## Search over strain along [0001] under uniaxial stress for a chosen mean nearest-neighbour distance of Ga3InAsN3 (P3m1)

For Ga3InAsN3 (P3m1), the strain along [0001] under uniaxial stress that gives a mean nearest-neighbour distance of 2.040 Å, within 0.001 Å, is sought with PET-OMAD-S calculations in UPET 0.3.1. Available settings for runs: -1.2, 0, +1.2 and +2.4 %, and none in between.

Starting at 0 % gives 2.035 Å. So far the result is too low, and stretching a crystal usually moves its atoms apart. The search therefore moves to +1.2 %: 2.040 Å. That meets the target of 2.040 Å within tolerance. The search stops here, after two runs.